Searching crystals that contain tin for a target longitudinal speed of sound

Using SevenNet-0 in SevenNet, we calculate the longitudinal speed of sound of 11 crystals that contain tin one after another until one reaches 9.4 km/s within 0.1 km/s. Each candidate's mean atomic mass, known in advance, appears in the table below.

```
candidate      structure  mean atomic mass (u)
AuPd5Sn2            Amm2                 120.8
MgHfZnSnO6            R3                  48.3
SrMoSnO6            P312                  44.3
SnTe           rock salt                 123.2
ZnInNiSn            P3m1                  89.4
Ca6GeSnO2         P4/mmm                  46.4
Si7SnC8             P3m1                  25.7
Mg5SnO6               Cm                  28.0
Ni3SnPbS2           R-3m                  80.9
Zr2Sn2Te3SeS4         Cm                  84.2
Co2Cu2AgAuSn2       Pmmm                  98.4
```

Among crystals that contain tin, a higher mean atomic mass mostly goes with a lower longitudinal speed of sound in earlier results. We use this trend to choose the next candidate.

Starting with SnTe, we find a longitudinal speed of sound of 3.6 km/s. Being below the target, this points to a crystal with a lower mean atomic mass, and Si7SnC8, at 25.7 u, yields 9.4 km/s. This crystal meets the requirement, and no further candidates need checking.